Goal: among 10 point defects in crystals that contain selenium, find one whose change in volume per atom is 0.62 % within 0.08 %. Calculations use MACE-MPA-0+D3(BJ) in MACE, one crystal at a time.

Earlier calculations provide the following values of distance to the site's neighbours for the candidates.

```
candidate	crystal structure	defect	mean distance to neighbours (Å)
W3MoSe8	Pmm2	S-doped, cell of 24 atoms	2.448
Ga2Tl2TeSe3	P3m1	Zn-doped, cell of 32 atoms	2.493
GaIn7TeSe7	P3m1	As-doped, cell of 64 atoms	2.609
MgSe	wurtzite	Bi-doped, cell of 48 atoms	2.858
In3AgP2Se2	P-4m2	Cd-doped, cell of 32 atoms	2.567
Bi2Sb2Te3Se3	R3m	16.7% I	3.126
TiSn2SeS5	P3m1	P-doped, cell of 36 atoms	2.529
SnSe2	CdI2 type	Cl-doped, cell of 27 atoms	2.817
Zn2HgSeS2	P3m1	16.7% Al	2.359
GaIn3Se3S	P3m1	16.7% Cd	2.591
```

Among point defects in crystals that contain selenium, distance to the site's neighbours and change in volume per atom mostly rise together: a larger distance to the site's neighbours tends to mean a larger change in volume per atom. This guides our choice.

The search begins with S-doped W3MoSe8. The result is -0.77 %. Below target. Cl-doped SnSe2 has a larger distance to the site's neighbours, 2.817 Å, and gives -0.11 %. Since the result is too low, the next candidate has a larger distance to the site's neighbours: Bi2Sb2Te3Se3 with 16.7% I, at 3.126 Å, giving 0.58 %. This crystal is the one we were looking for.